**Adjustment of biaxial strain in the (001) plane to reach a specified density for Mg3BN3 (P4/mmm)**

This search addresses the biaxial strain in the (001) plane at which Mg3BN3 (P4/mmm) attains a density of 2.658 g/cm³ (tolerance 0.009 g/cm³), using SIESTA at the PBEsol level. Only the settings -2, -1, 0, +1 and +2 % were accessible to the calculations.

The first run, at 0 %, gives 2.747 g/cm³.

The current value was too high. Given that stretching a crystal usually lowers its density, a run at +1 % was carried out, and 2.703 g/cm³ was found.

A linear estimate from the last two runs places the target near +2.0 %, so the closest available setting, +2 %, is used next and yields 2.660 g/cm³.

The tolerance is therefore satisfied, and the search was completed after three runs.